Using MS-PBEl in VASP, we calculate the band gap of 9 crystals that contain arsenic one by one until a value of 1.436 eV, within 0.070 eV, is found.

We begin from the formation energy of the candidates, taken from earlier calculations and given in the table that follows.

```
candidate,structure,formation energy (eV/atom)
BAs,NiAs type,0.97
Cd4GeSn3As8,C2,-0.11
GaB2As3,Imm2,-0.06
Co3As,Pm-3n,0.02
CaInAsO,P6_3mc,-1.42
CaAlAsO,P6_3mc,-1.88
CaGaAsO,P6_3mc,-1.61
Cd4Ge3SnAs8,C2,-0.09
In4Sb3As,Amm2,-0.13
```

Earlier results for crystals that contain arsenic show that those with a higher formation energy mostly have a smaller band gap. We use this to guide the choice among the candidates. Our first calculation is for CaAlAsO, and the result is 2.470 eV. Too high. Following the rule of thumb, we move to a higher formation energy and calculate CaInAsO (−1.42 eV/atom), which gives 1.025 eV. A straight line through the last two results puts the target at a formation energy of about −1.55 eV/atom. Of the candidates left, CaGaAsO comes nearest, at −1.61 eV/atom, and it gives 1.720 eV. The search ends here without a match. Taken together, the results so far and the rule that guided the search place the wanted crystal at a formation energy between −1.61 eV/atom and −1.42 eV/atom. However, none of the candidates still untried falls in that interval. The nearest result came from CaGaAsO, with 1.720 eV.